## Picking one of the crystals of space group Cm that contain sulfur by its band gap

The question was which of 10 crystals of space group Cm that contain sulfur had a band gap of 0.92 eV, within 0.05 eV. We calculated the band gap one candidate at a time, with PBE in CP2K.

For each candidate, the mean atomic mass was known in advance. The table gives it.

| candidate | mean atomic mass (u) |
|---|---|
| Cd4Se3S | 89.8 |
| Cd2SeS | 84.0 |
| SiGe2SnS5 | 50.3 |
| Ti2FeSeS3 | 46.7 |
| Hg2SeS | 128.1 |
| ScAlGaInS6 | 44.9 |
| Zn2Cd3Te2Se2S | 91.3 |
| Zn2SeS | 60.4 |
| Pb2SeS | 131.4 |
| Ge5Te3SeS | 85.7 |

For crystals of space group Cm that contain sulfur, earlier data linked mean atomic mass and band gap. A higher mean atomic mass mostly came with a smaller band gap. That guided which candidate we tried.

The search began with Ge5Te3SeS, which gave 0.62 eV. Below the target. A crystal with a lower mean atomic mass was needed. We took Zn2SeS (60.4 u), which gave 1.46 eV. A straight line through the last two results put the target at a mean atomic mass of about 76.7 u. Of the crystals left, Cd2SeS came nearest, with 84.0 u. It gave 0.73 eV. The target window for mean atomic mass was set at 60.4 u to 84.0 u. It followed from the earlier results and the rule that guided the search. No candidate left untried had a mean atomic mass inside it. The nearest value was Cd2SeS's, 0.73 eV. The search ended there.